### Share of Ti replaced by Ta as a handle on the lattice parameter b of TiGe2 (Fddd)

The task is to find the share of Ti replaced by Ta that brings the lattice parameter b of TiGe2 (Fddd) to 8.5271 Å, within 0.0004 Å, using PBEsol in VASP. Our options for the calculation are 0, 8.33, 12.5 and 25 %. Any answer has to be one of these.

Starting with 12.5 %, the result is 8.5349 Å.

Higher than we want. A single run can't show the direction, so we take 0 % next and get 8.5269 Å.

Here the result is inside the tolerance, and the search is done after two runs.

An interpolation between the runs gives about 0.31 % as the setting for exactly 8.5271 Å.